Our goal is a longitudinal speed of sound of 3.263 km/s, within 0.100 km/s, among 12 crystals of four elements. We compute the longitudinal speed of sound of one candidate after another with PET-MAD-S 1.6+D3(BJ) in UPET.

Below we list the mean atomic mass of the candidates, known beforehand.

| candidate | mean atomic mass (u) |
|---|---|
| Al2BAsP2 (P3m1) | 33.61 |
| Zn2BeHg3Te6 (Cm) | 125.60 |
| Li2InBiS4 (C2/m) | 58.24 |
| In6SbAsP4 (Cm) | 84.12 |
| Al3GaAs3P (R3m) | 50.80 |
| AlGa3In2P6 (C2) | 54.30 |
| AlGaIn2Sb4 (I-42m) | 101.67 |
| AlInSbAs (P3m1) | 84.62 |
| Ba2TiSnO6 (P4/mmm) | 53.72 |
| Al2In2SbP3 (Amm2) | 62.29 |
| Zn2Cd2SeS3 (R3m) | 66.34 |
| InAgTeSe (I2_12_12_1) | 107.32 |

For crystals of four elements, earlier results link a higher mean atomic mass to a lower longitudinal speed of sound in most cases. We let this steer the search.

The first candidate is Al3GaAs3P. It gives 5.775 km/s. Since the value lies above the target, we move to a higher mean atomic mass and take AlGaIn2Sb4, at 101.67 u. It yields 3.802 km/s. A linear estimate from the last two results points to a mean atomic mass of about 115.57 u. We take InAgTeSe, at 107.32 u the closest remaining candidate, and obtain 3.256 km/s. The result lies within the tolerance of the target, which makes this the crystal we seek.